The question is which of 11 crystals of space group I4_1/amd that contain oxygen has a refractive index of 2.081, to within 0.020. We answer it with PBEsol calculations in VASP 6.6.1, one candidate at a time. For each candidate, the band gap is known from earlier calculations and appears in the table below.

```
candidate	band gap (eV)
ScPO4	4.7
CaCrO4	2.2
SrCu2O2	1.8
ZrSiO4	4.7
HfO2	4.4
YTaO4	4.4
HfSnO4	2.4
ScNO4	3.3
LuNbO4	4.0
ZrO2	3.9
TiO2	2.1
```

The choice follows a trend from earlier results for crystals of space group I4_1/amd that contain oxygen: those with a larger band gap mostly show a lower refractive index.

1. Starting with SrCu2O2, we find a refractive index of 2.490.
2. The value exceeds the target, and we choose LuNbO4, whose band gap is larger at 4.0 eV. It gives 2.032.
3. The straight line through the last two results meets the target at a band gap of about 3.8 eV, so ZrO2, with 3.9 eV, comes next. It gives 2.116.

Search terminated without result. From the results so far and the search rule, the sought crystal should have a band gap between 3.9 eV and 4.0 eV. None of the untried candidates falls in this interval. Closest value obtained: 2.116, for ZrO2.